Calculations at the PBEsol level in GPAW are used here to find at which biaxial strain in its plane the mean nearest-neighbour distance of GeBiSbS4 (single layer) equals 2.7015 Å, within 0.0010 Å. For now, the runs are limited to the settings 0, +0.5, +1 and +2 %.

A first run at 0 % comes out at 2.6824 Å. The value so far is too low. Because stretching a crystal usually moves its atoms apart, the next run uses +0.5 %, which gives 2.6871 Å. A straight line through the last two runs reaches the target at about +2.03 %. The nearest available setting is +2 %, which gives 2.7015 Å. Here the result falls within the tolerance around the target 2.7015 Å, and the search ends.